# Finding the share of P replaced by As that gives Ga2In4Sb3P3 (C2) the maximum zone-centre vibration frequency we want

The question here is simple: which share of P replaced by As gives Ga2In4Sb3P3 (C2) a maximum zone-centre vibration frequency of 232.18 cm⁻¹, to within 5.00 cm⁻¹? We answer it step by step with PET-MAD-S 1.6 calculations in UPET. Each calculation has to use one of the settings listed here: 0, 33.3, 66.7 and 100 %.

A first run at 66.7 % returns 315.09 cm⁻¹. Since the result is too high and one point tells us nothing about the direction, we add a run at 33.3 %. This gives 319.74 cm⁻¹. The result moved away from the target, so we turn round and try 100 %, which gives 229.97 cm⁻¹. This is within the tolerance, so the search ends here. Interpolating between the runs we have made, exactly 232.18 cm⁻¹ corresponds to about 99.1 %.